Using PBEsol in VASP, we search for the pressure that brings the maximum zone-centre phonon frequency without LO shift of SiO2 (rutile) to 958 cm⁻¹, accepting any result within 2 cm⁻¹. The setup allows runs at 0, 2, 4 and 8 GPa only, and nothing in between.

Our first calculation was done at 0 GPa. It gives 926 cm⁻¹. The first run already used the setting at the end of the range, and its value came out too low. Only settings on one side remain, so the next run used 2 GPa, which gave 934 cm⁻¹. Drawing a straight line through the last two results puts the target at roughly 8.0 GPa. The next run was therefore at 8 GPa, the nearest available setting, and gives 959 cm⁻¹. This lies close enough to the target value of 958 cm⁻¹, so no further runs are needed.